## Dependence of the mean nearest-neighbour distance of ZnTe (wurtzite) on the thickness of a film with (11-20) faces

This section determines the thickness of a film with (11-20) faces that brings the mean nearest-neighbour distance of ZnTe (wurtzite) to 2.6118 Å, to within 0.0007 Å, using AM05 as implemented in SIESTA. Calculations are available only at the settings 6.4, 8.6, 10.7 and 12.8 Å.

The search begins at 12.8 Å, where the result is 2.6261 Å.

First run: extreme setting, value too high. Only the settings on one side remain, so 8.6 Å comes next. Result: 2.6134 Å.

The last run came closer but fell short, so the setting is moved further, to 6.4 Å. This gives 2.6115 Å.

This is close enough to the target of 2.6118 Å, and the search stops.

The table below lists all runs described above, in the order in which they were carried out.

```
thickness (Å)	mean nearest-neighbour distance (Å)
12.8	2.6261
8.6	2.6134
6.4	2.6115
```